Which of 10 crystals that contain iodine has a formation energy of -1.692 eV/atom, within 0.050 eV/atom? We answer this one candidate at a time. Each calculation uses PBE in VASP. The mean nearest-neighbour distance of every candidate is known from earlier calculations. It is shown below.

<table>
<tr><th>candidate</th><th>structure</th><th>mean nearest-neighbour distance (Å)</th></tr>
<tr><td>Co2SeI2O</td><td>P4mm</td><td>2.4215</td></tr>
<tr><td>CoPtAsI</td><td>P3m1</td><td>2.5335</td></tr>
<tr><td>Li2SnPbI6</td><td>P4/m</td><td>3.2220</td></tr>
<tr><td>NaCu2AuHg2I8</td><td>F222</td><td>2.7126</td></tr>
<tr><td>Fe2SeI2O</td><td>P4mm</td><td>2.4450</td></tr>
<tr><td>Na2H2IN</td><td>Pm</td><td>1.8902</td></tr>
<tr><td>Cs2HfI3Cl3</td><td>R3m</td><td>2.9312</td></tr>
<tr><td>Cd4IN6Cl</td><td>C2</td><td>1.9960</td></tr>
<tr><td>CsRbI8</td><td>Pc</td><td>3.1040</td></tr>
<tr><td>Cs2SnPbI3Cl3</td><td>Pmmm</td><td>3.1728</td></tr>
</table>

Among crystals that contain iodine, a larger mean nearest-neighbour distance mostly goes with a lower formation energy. Earlier results show this. We use it to pick the next candidate.

Na2H2IN is calculated first. Its formation energy is -0.258 eV/atom.

The value is too high. We choose Cs2HfI3Cl3, whose mean nearest-neighbour distance is larger, at 2.9312 Å. It returns -1.723 eV/atom.

This crystal meets the target of -1.692 eV/atom. The search stops here.